# Share of In replaced by Sc as a means of setting the volume per atom of InN (zinc blende)

Using SevenNet 0.13.0 at the SevenNet-0 level, we search for the share of In replaced by Sc at which InN (zinc blende) attains a volume per atom of 14.885 Å³, to within 0.070 Å³. No settings other than 0, 25, 50, 75 and 100 % were included in the calculations.

At 0 %, the first run returns 16.182 Å³.

The starting setting lay at the end of the available range and produced a value that was too high. Only settings on one side are thus admissible, and 25 %, tested next, gives 15.762 Å³.

A straight line through the last two runs reaches the target at approximately 77 %. The nearest available setting, 75 %, gives 14.925 Å³.

The target is reproduced within the tolerance, and the search terminates at this point.